The degree of spin polarisation near the Fermi level of crystals that contain platinum and how to select by it

Using PBE+D3(BJ) calculations in VASP 6.6.1, one crystal at a time, we look among 15 crystals that contain platinum for a degree of spin polarisation near the Fermi level of 45.64 %, within 1.00 %.

The table below lists, for each candidate, the volume per atom obtained in earlier calculations.

| candidate | structure | volume per atom (Å³) |
|---|---|---|
| PtReSeS3 | P3m1 | 18.2 |
| VPt2Se6 | P-3m1 | 20.0 |
| VPt2Te6 | C2/m | 24.6 |
| VPtSe4 | C2/m | 20.0 |
| VPt2Te2Se4 | P-3m1 | 21.6 |
| VPtSe4 | P2/m | 20.0 |
| VPt2S6 | C2/m | 17.4 |
| VPtS4 | P2/m | 17.4 |
| VPt2Se6 | C2/m | 20.0 |
| TiPt2Te5Se | P3m1 | 24.3 |
| VPtSe2S2 | P3m1 | 19.2 |
| VPtTe4 | P2/m | 24.7 |
| VPtSe4 | P-3m1 | 20.0 |
| HfVPtTe6 | P3m1 | 26.0 |
| HfVPtSe6 | P3m1 | 21.4 |

Earlier results for crystals that contain platinum show that volume per atom and degree of spin polarisation near the Fermi level mostly move in opposite directions, so that a larger volume per atom tends to go with a smaller value of degree of spin polarisation near the Fermi level. We use this to guide the choice among the candidates.

The first candidate is VPtSe4 (P-3m1), and its degree of spin polarisation near the Fermi level comes out as 77.14 %. The value lies above the target, so the next candidate should have a larger volume per atom. We take VPtTe4, with 24.7 Å³, and obtain 45.03 %. With this result the search ends, since the crystal matches the target of 45.64 %.